**Finding a prescribed Debye temperature within crystals that contain carbon**

The task is to find, among 15 crystals that contain carbon, a crystal whose Debye temperature is 711.55 K, with a tolerance of 20.00 K. Each candidate is calculated in turn using GFN1-xTB in tblite. The following table shows the volume per atom of the candidates, as found in earlier calculations.

| candidate | structure | volume per atom (Å³) |
|---|---|---|
| TiC | rock salt | 9.798 |
| ZrSi5C6 | P31m | 11.994 |
| Si5Ge4SnC2 | Cm | 18.959 |
| Si5CN8 | I-4 | 9.473 |
| Ti2VC3 | Immm | 9.212 |
| Si7SnC8 | P3m1 | 11.523 |
| Ti5C2N3 | C2/m | 9.470 |
| GeSnC14 | Amm2 | 7.169 |
| Si4Ge2PbC3 | I-4m2 | 16.282 |
| Si3SnC4 | Cm | 11.728 |
| Si9SnC2 | P3 | 18.201 |
| Ti5CN4 | C2/m | 9.324 |
| TiVC2 | Fd-3m | 9.085 |
| TaSi5C6 | P3m1 | 11.709 |
| Si9Sn2C | P3 | 20.710 |

Earlier results for crystals that contain carbon show that those with a larger volume per atom mostly have a lower Debye temperature. This guides the choice of the next candidate.

1. The first candidate is Si4Ge2PbC3, whose Debye temperature comes out as 467.12 K.
2. As the result lies below the target, the next choice is Si7SnC8, with a smaller volume per atom of 11.523 Å³. It gives 852.17 K.
3. The last two results, taken on a straight line, point to a volume per atom of about 13.261 Å³. We therefore take ZrSi5C6, whose volume per atom of 11.994 Å³ is nearest, and obtain 721.74 K.

The result fits the target, so this is the crystal in question. In all, three runs were made.